# Matching a wanted volume per atom among crystals that contain titanium

Which of 9 crystals that contain titanium has a volume per atom of 22.8 Å³, within 0.3 Å³? To answer this, the candidates are calculated one at a time with CHGNet 0.3.0 in the chgnet package. The mean atomic mass is already known for all candidates. It is given in the table below.

```json
[
  {"candidate": "BaCaTi2O6 (P4/mmm)", "mean atomic mass (u)": 36.91},
  {"candidate": "TiSe2 (I4_1/amd)", "mean atomic mass (u)": 68.60},
  {"candidate": "ZrTiO4 (R-3m)", "mean atomic mass (u)": 33.85},
  {"candidate": "Sr2HfTiO6 (P4/mmm)", "mean atomic mass (u)": 49.76},
  {"candidate": "HfTi2WO8 (P-4m2)", "mean atomic mass (u)": 48.84},
  {"candidate": "Ti3Sn (P6_3/mmc)", "mean atomic mass (u)": 65.58},
  {"candidate": "TiSi (Pnma)", "mean atomic mass (u)": 37.98},
  {"candidate": "Sr2TiSnO6 (R-3m)", "mean atomic mass (u)": 43.78},
  {"candidate": "Ti4CN3 (R-3m)", "mean atomic mass (u)": 30.69}
]
```

Among crystals that contain titanium, the mean atomic mass and the volume per atom mostly rise together. So a higher mean atomic mass points to a larger volume per atom. This guides the next choice.

The first candidate is HfTi2WO8. Its volume per atom comes out as 12.9 Å³. This is too low. So the next candidate should have a higher mean atomic mass. It is TiSe2, with a mean atomic mass of 68.60 u. It gives 22.9 Å³. This crystal is the one sought. The search took two runs.